**Setting biaxial strain in the (0001) plane to reach a chosen minimum direct gap in Mg2ZnO3 (P-3m1)**

At which biaxial strain in the (0001) plane does the minimum direct gap of Mg2ZnO3 (P-3m1) reach 5.829 eV, within 0.020 eV? This is determined here through G0W0@PBE calculations in VASP 6.6.1. The geometries were not optimised in these runs but taken from relaxations performed with LDA. The admissible settings are limited to -2, -1, 0, +1 and +2 %.

The search begins at +2 %, which gives 5.399 eV.

An extreme setting was used for the first run, and the resulting value fell short of the target. The remaining settings all lie on one side of it. Of these, +1 % came next and gave 5.515 eV.

The straight line through the previous two results meets the target at about -1.7 %. Taking the nearest available setting, -2 %, the value obtained is 5.832 eV.

The value is sufficiently close to the target of 5.829 eV, and the search is complete after three runs.